Volume per atom of GaAgO2 (R-3m) as a function of share of Ga replaced by La

Goal: find the share of Ga replaced by La at which GaAgO2 (R-3m) has a volume per atom of 16.508 Å³, within 0.400 Å³. We use r2SCAN calculations in the unnamed code. The data set covers 0, 33.3, 66.7 and 100 % and no other settings.

We start at 100 %. This gives 19.438 Å³. At the end setting of the first run, the value was too high. So the search can only move one way. 33.3 % comes next, with a result of 13.958 Å³. Drawing a straight line through the last two results puts the target near 64 %. The closest setting we can use is 66.7 %. The result is 16.613 Å³. This is within the tolerance. The search ends here.